At which share of In replaced by Al does the lattice parameter c of GaIn3Sb2As2 (Pmm2) reach 5.966 Å, within 0.020 Å? This is answered here by calculations with PET-MAD-S 1.6 in UPET. The runs were limited to 0, 33.3, 66.7 and 100 %, and any answer has to be chosen from among these settings.

The first run, at 66.7 %, gives 6.057 Å.
That lies too high. To learn which way the value moves, a second run is made at 100 %. It gives 5.962 Å.
This is close enough to 5.966 Å to stop, after two runs in total.